**YScSi2O7 (C2): reaching a set density by adjusting biaxial strain in the (001) plane**

For YScSi2O7 (C2), I want to know at which biaxial strain in the (001) plane the density equals 3.70 g/cm³ to within 0.01 g/cm³. I run the unnamed code with PBEsol at a series of settings to find out. My runs are restricted to 0, +1.2, +2.4 and +3.6 %.

I started at 0 %, which gives 3.77 g/cm³. The value so far was too high. Since stretching a crystal usually lowers its density, I moved to +1.2 %, on the side this points to, and obtained 3.73 g/cm³. Drawing a straight line through the last two results, I estimate the target at roughly +2.1 %. I ran the closest available setting, +2.4 %, and got 3.69 g/cm³. This result lies within the tolerance, and I ended the search at this point.